## Tuning the transverse strain of Mg2GeSnO6 (R3) by strain along [1-100] under uniaxial stress

At which strain along [1-100] under uniaxial stress does the transverse strain of Mg2GeSnO6 (R3) come to 0.44 %, within 0.05 %? Calculations with MACE-MPA-0 in MACE 0.3.16 answer this. Runs are available only at the following settings: -1.6, -0.8, +0.8 and +1.6 %.

Starting at +1.6 %, the calculation gives -0.45 %. So far the result is too low. It is known that a crystal that is stretched in one direction usually shrinks across it, which points the search toward -0.8 %. That run gives 0.23 %. A linear estimate based on the last two runs suggests -1.54 %. Since -1.6 % is the nearest setting available, that is where the next run goes. It gives 0.46 %. With 0.46 % at -1.6 %, the target of 0.44 % is met, after three runs in total.